### Screening films with (11-20) faces by density of states near the Fermi level

The question here is which of 10 films with (11-20) faces has a density of states near the Fermi level of 0.831 states/eV per atom, within 0.020 states/eV per atom. The density of states near the Fermi level is calculated one candidate at a time with PBEsol in VASP 6.6.1. The following table shows the mean nearest-neighbour distance of the candidates, which is known from earlier calculations.

\begin{tabular}{lrrr}
\hline
candidate & crystal structure & film & mean nearest-neighbour distance (Å) \\
\hline
Si3C(11-20) & P3m1 & 6.8 Å & 1.974 \\
HfTiSi2(11-20) & R-3m & 7.6 Å & 2.545 \\
V2CO(11-20) & R-3m & 8.8 Å & 1.973 \\
La3Cu4Hg2(11-20) & – & 8 Å, Cu at the surface & 2.729 \\
ScTaN2(11-20) & P6\_3/mmc & 7.6 Å & 2.091 \\
NbVC2(11-20) & P-6m2 & 6.1 Å & 1.919 \\
LiCdO2(11-20) & R-3m & 6.4 Å & 2.001 \\
WSiC2(11-20) & P3m1 & 7.7 Å & 1.889 \\
IrRuSi4(11-20) & R-3m & 7.6 Å & 2.397 \\
WMoB4(11-20) & R3m & 4.5 Å & 1.887 \\
\hline
\end{tabular}

The choice of candidates was guided by a trend seen in earlier results for films with (11-20) faces: those with a larger mean nearest-neighbour distance mostly have a higher density of states near the Fermi level.

The first calculation is for WSiC2(11-20) and gives 0.349 states/eV per atom. Since the result is below the target, a crystal with a larger mean nearest-neighbour distance is chosen next. This is IrRuSi4(11-20), whose mean nearest-neighbour distance is 2.397 Å, and it gives 0.481 states/eV per atom. This is too low, so the next candidate has a larger mean nearest-neighbour distance: La3Cu4Hg2(11-20), with 2.729 Å. It gives 0.991 states/eV per atom. The last two results give a straight line. The target lies at a mean nearest-neighbour distance of about 2.625 Å. Of the candidates left, HfTiSi2(11-20) is closest (2.545 Å). It gives 0.828 states/eV per atom. This is within the tolerance of the target, so this crystal is the one that was looked for.